Finding the biaxial strain in the (001) plane at which Sr3HfTi2O9 (P4/mmm) reaches a target mean nearest-neighbour distance

The mean nearest-neighbour distance of Sr3HfTi2O9 (P4/mmm) depends on the biaxial strain in the (001) plane. Using PBE in Quantum ESPRESSO, we search for the setting that brings it to 2.146 Å, within 0.002 Å. The setup permits calculations at -1, 0, +1 and +2 %, and no other values can be chosen.

At -1 %, the calculation yields 2.135 Å. It is known that stretching a crystal usually moves its atoms apart. With the present value too low, the search therefore continues with 0 %, and the result is 2.141 Å. The last two runs suggest, by a linear estimate, a setting of about +0.8 %. The closest one available is +1 %, and it yields 2.149 Å. The search ends without a setting that meets the tolerance. Between the neighbouring settings 0 % and +1 % the result passes the target of 2.146 Å, yet both results lie outside the tolerance. The best available is +1 %, which gives 2.149 Å, and a straight-line estimate puts the target at about +0.6 %.